Search among crystals of three elements for a given effective electron mass

Among 9 crystals of three elements, the search is for one with an effective electron mass of 0.11 mₑ within 0.02 mₑ, using LDA calculations in CP2K 2026.2, one candidate at a time.

From earlier calculations, the minimum direct gaps of the candidates are as follows.

| candidate | minimum direct gap (eV) |
|---|---|
| CaSO4 (Cmcm) | 6.6 |
| RbCdBr3 (cubic perovskite) | 1.1 |
| ZrCoBi (half-Heusler) | 1.7 |
| Al8Se7S (P3m1) | 2.0 |
| KBiS2 (R-3m) | 1.6 |
| Zn4Te3Se (Pm) | 0.8 |
| ZnSiN2 (P2_1/c) | 3.7 |
| ZnSnO2 (Cm) | 1.4 |
| YScN2 (P-4m2) | 1.9 |

Among crystals of three elements, a larger minimum direct gap has mostly gone with a larger effective electron mass in earlier results. The choice of candidates follows this trend.

The search opens with YScN2, which gives 0.72 mₑ.

Too high. Next comes Zn4Te3Se, whose minimum direct gap is smaller, at 0.8 eV, and its result is 0.10 mₑ.

This crystal is the one the search was looking for, found after two runs.